# Finding the strain along [11-20] under uniaxial stress at which WSe2 (P6_3/mmc) reaches a given minimum direct gap

We want to find the strain along [11-20] under uniaxial stress that brings the minimum direct gap of WSe2 (P6_3/mmc) to 1.404 eV, with a tolerance of 0.007 eV, using LDA calculations in Elk. Before these calculations, the structures were relaxed with PBE+D3(BJ), a different method. Runs are available only at 0, +1, +2 and +3 %, and no intermediate settings may be used.

Starting at 0 %, we find 1.548 eV. The value from the first run, made at an extreme setting, is too high. Because no setting lies further out on that side, the search must turn toward the others, and the next run, with +2 %, gives 1.457 eV. From a linear estimate through the last two runs, the target should lie near +3.2 %. The closest setting on offer is +3 %, which gives 1.407 eV. The result lies within the tolerance, and the search for 1.404 eV is complete after three runs.